### Finding the biaxial strain in the (0001) plane that gives ScAlN2 (P3m1) a chosen density

The question here is at which biaxial strain in the (0001) plane the density of ScAlN2 (P3m1) reaches 3.301 g/cm³, to within 0.007 g/cm³. We answer it with PBE calculations in VASP. Only a fixed set of settings is available for the runs, namely -3, -1.5, 0, +1.5 and +3 %.

At +3 %, the starting point, the calculation yields 3.258 g/cm³. The result so far is too low. Since stretching a crystal usually lowers its density, the next setting should lie on the side that corrects this, so we ran +1.5 %, which gave 3.267 g/cm³. A straight line through the last two runs reaches the target at about −4.2 %. The nearest available setting is −3 %, which gives 3.397 g/cm³. A linear estimate from the last two runs puts the target at roughly +0.3 %. The nearest setting available is 0 %, and the run there yields 3.298 g/cm³. This meets the target within the tolerance, and the search stops here. All together, four runs were made.

For reference, all of these runs are collected in the following table, in the order they were carried out.

```
strain (%)  density (g/cm³)
3                     3.258
1.5                   3.267
−3                    3.397
0                     3.298
```